Calculations with rSCAN in GPAW 26.7.0 are run on one candidate at a time to find which of 9 crystals that contain niobium has a density of states near the Fermi level of 0.373 states/eV per atom, within 0.020 states/eV per atom. The geometries used were relaxed with r2SCAN in advance. Each candidate's mean atomic mass is known in advance:

| candidate | structure | mean atomic mass (u) |
|---|---|---|
| ZrNbCN | P4/mmm | 53 |
| TaNbCo6 | P-6m2 | 78 |
| NbAlRu2 | P4/mmm | 81 |
| HfNbW2Mo4 | P4/mmm | 128 |
| TiNbW2Si4 | Pmm2 | 78 |
| NbPt | R-3m | 144 |
| HfNbRu2Mo4 | P4/mmm | 107 |
| NbAl | Cmmm | 60 |
| NbAl6Mo | Cmmm | 44 |

The choice is guided by earlier results for crystals that contain niobium: where the mean atomic mass is higher, the density of states near the Fermi level is mostly higher too. The first candidate is HfNbRu2Mo4, with a density of states near the Fermi level of 1.029 states/eV per atom. Above target. Next is NbAl6Mo, whose mean atomic mass is lower, at 44 u. It returns 0.365 states/eV per atom. The result is close enough to the target, and the search among crystals stops here.